## The minimum direct gap of CsCl (CsCl type) versus the biaxial strain in the (001) plane, and where it meets the target

Here the goal is a minimum direct gap of 4.847 eV for CsCl (CsCl type), within 0.007 eV, and the setting to vary is biaxial strain in the (001) plane. All runs use PBE in VASP 6.6.1. Runs were only possible at 0, +0.5, +1 and +1.5 %, so the answer is limited to those points.

First try: +1 %, which gives 4.899 eV.
To see which way to go from a value that is too high, a second run at +0.5 % is needed. It gives 4.949 eV.
Based on a straight line through the previous two runs, about +1.52 % should do it. Running at +1.5 %, the nearest option, gives 4.850 eV.
That is within tolerance of the target, so the search stops here.